**Selecting a crystal from crystals that contain antimony by its maximum zone-centre phonon frequency without LO shift**

The aim is to find, among 13 crystals that contain antimony, a crystal with a maximum zone-centre phonon frequency without LO shift of 750.20 cm⁻¹, accepted within 30.00 cm⁻¹. Each candidate is calculated separately with MACE-MPA-0+D3(BJ), using MACE 0.3.16.

The mean atomic mass of each candidate is already known and is listed below.

| candidate | mean atomic mass (u) |
|---|---|
| Ga4SbAsP2 (R3m) | 67.19 |
| Li2TaSbO6 (R3) | 41.26 |
| Sb2TeSeS (R3m) | 96.43 |
| Ga2In2SbAs3 (Pm) | 89.45 |
| AlIn2Sb3 (P3m1) | 103.65 |
| KSbS2 (R-3m) | 56.24 |
| Al2Ga2InSb5 (R3m) | 91.70 |
| BiSb3Te4Se2 (Pm) | 124.26 |
| NaSbO3 (R3c) | 38.55 |
| BaHfSb2O8 (P-3m1) | 57.28 |
| TaFeSb (half-Heusler) | 119.52 |
| Li2TaSbO6 (R-3) | 41.26 |
| VFeSb (half-Heusler) | 76.18 |

For crystals that contain antimony, earlier results indicate that the maximum zone-centre phonon frequency without LO shift is mostly lower where the mean atomic mass is higher. The search uses this to decide which candidate to try. The search begins with BiSb3Te4Se2, which gives 178.60 cm⁻¹. The result is below the target. The search therefore moves to a crystal with a lower mean atomic mass, Ga4SbAsP2 (67.19 u), which gives 364.80 cm⁻¹. Because the value is too low, the search turns to NaSbO3, which has a lower mean atomic mass (38.55 u). The calculation gives 803.51 cm⁻¹. Since the value is too high, a candidate with a higher mean atomic mass is chosen next. This is Li2TaSbO6 (R3), whose mean atomic mass is 41.26 u, and its result is 732.30 cm⁻¹. That meets the target of 750.20 cm⁻¹ within the tolerance, and the search stops after four runs.